I looked for a crystal among 11 crystals that contain lithium with a band gap of 3.89 eV within 0.20 eV, calculating one candidate at a time with PBE in ABINIT 10.8.3. Earlier calculations already give the formation energy of every candidate. They are listed below.

| candidate | structure | formation energy (eV/atom) |
|---|---|---|
| LiYHf2O6 | P4/mmm | -3.05 |
| NaLiO | half-Heusler | -1.37 |
| Li6TeO6 | R-3 | -1.71 |
| LiMo6S8 | R-3 | -0.79 |
| LiGaF4 | R-3m | -2.52 |
| NaLiZrMoO6 | R3 | -2.38 |
| BaLiAs | P-6m2 | -0.97 |
| LiCuH2 | I-42d | -0.18 |
| LiCuF2 | P4/mmm | -1.80 |
| LiNbO3 | Cmcm | -2.46 |
| Cs2Li2SiO4 | P-1 | -2.16 |

For crystals that contain lithium, earlier results show a smaller band gap mostly in those with a higher formation energy. The search follows this.

First candidate: LiGaF4, giving 4.33 eV. Too high. I moved to a higher formation energy with Cs2Li2SiO4 (-2.16 eV/atom), which gives 3.81 eV. This is the crystal I was looking for, so the search ends here.